Searching among films with (11-20) faces for a crystal with a chosen ionisation energy

Target for this search: an ionisation energy of 4.7 eV, within 0.1 eV, among 12 films with (11-20) faces. Candidates are calculated in turn with PBE in GPAW.

Listed here is band gap for the candidates, as found in earlier calculations.

| candidate | crystal structure | film | band gap (eV) |
|---|---|---|---|
| LiGaTe2(11-20) | R3m | 11.0 Å | 0.676 |
| MgCdTe2(11-20) | R3m | 4.6 Å | 2.354 |
| CsNaCl2(11-20) | R-3m | 11.1 Å | 4.171 |
| Zn2TeSe(11-20) | R3m | 8.4 Å | 1.674 |
| Be2Cd2TeS3(11-20) | P3m1 | 9.8 Å | 1.386 |
| Al2GaP3(11-20) | P3m1 | 3.9 Å | 2.164 |
| SnPbSeS(11-20) | R3m | 4.3 Å | 1.385 |
| Ge5Sn(11-20) | P3m1 | 6.3 Å, H-capped | 0.962 |
| HfSiC2(11-20) | R3m | 8.3 Å | 0.735 |
| SiC(11-20) | P-6m2 | 9.3 Å | 0.722 |
| BiSb(11-20) | R3m | 9.0 Å | 0.158 |
| CsKPtBr3Cl3(11-20) | R3m | 7.5 Å | 1.875 |

The choice of candidates draws on earlier results for films with (11-20) faces, in which those with a larger band gap mostly show a higher ionisation energy.

A first calculation on Be2Cd2TeS3(11-20) yields 5.1 eV. Too high. Next is HfSiC2(11-20), whose band gap of 0.735 eV is smaller, with a result of 3.8 eV. Joining the last two results by a straight line gives a band gap of about 1.186 eV. SnPbSeS(11-20), with 1.385 eV, is nearest among those left and yields 4.7 eV. That matches 4.7 eV closely enough, so the search stops after three runs.